# Biaxial strain in the (11-20) plane as a control on the density of Sr3ZrTi2O9 (P-3m1)

We sought the biaxial strain in the (11-20) plane at which the density of Sr3ZrTi2O9 (P-3m1) reached 5.26 g/cm³ to within 0.01 g/cm³, using PET-OMAD-S calculations in UPET. Only the settings -1.5, -0.75, 0, +0.75 and +1.5 % were accessible to the calculations.

Starting at +0.75 %, we obtained 5.21 g/cm³.
Because stretching a crystal usually lowers its density, and the value so far was too low, we moved to 0 %. It gave 5.26 g/cm³.
That result lay close enough to the target of 5.26 g/cm³, so no further runs were made.